### Crystals of two elements with a prescribed bulk modulus

Among 14 crystals of two elements, one with a bulk modulus of 161.93 GPa, within 9.00 GPa, is sought. Candidates are calculated one at a time with HSE06 in the unnamed code.

Earlier calculations supply the volume per atom of the candidates, which the table below collects.

| candidate | volume per atom (Å³) |
|---|---|
| Ta2Ni (I4/mcm) | 15.447 |
| Pt4Mo (I4/m) | 14.998 |
| ScCo (CsCl type) | 14.870 |
| NiB (Cmcm) | 7.831 |
| Co3Pt (Cu3Au type) | 12.725 |
| Zn2Ge (antifluorite) | 18.204 |
| AlPd3 (I4/mcm) | 14.567 |
| Y2C (R-3m) | 23.062 |
| InPd7 (Fm-3m) | 15.409 |
| ZnO (wurtzite) | 11.942 |
| GaSe (rock salt) | 20.462 |
| Fe3As (Cu3Au type) | 13.080 |
| CoPt3 (Cu3Au type) | 14.623 |
| BaO (NiAs type) | 20.422 |

In crystals of two elements, as earlier results show, the bulk modulus mostly falls as the volume per atom rises, being lower where the volume per atom is larger, and the choice follows this.

1. First, Pt4Mo is calculated, giving 294.83 GPa.
2. Too high. Moving to a larger volume per atom, the next candidate is GaSe (20.462 Å³), which gives 66.46 GPa.
3. The last two results, joined by a straight line, point to a volume per atom of about 18.178 Å³. Of the remaining crystals, Zn2Ge, with 18.204 Å³, is closest and gives 67.61 GPa.
4. This result is too low, so a crystal with a smaller volume per atom is taken next: InPd7, with a volume per atom of 15.409 Å³. It gives 165.68 GPa.

With this value inside the tolerance, the search is complete after four runs.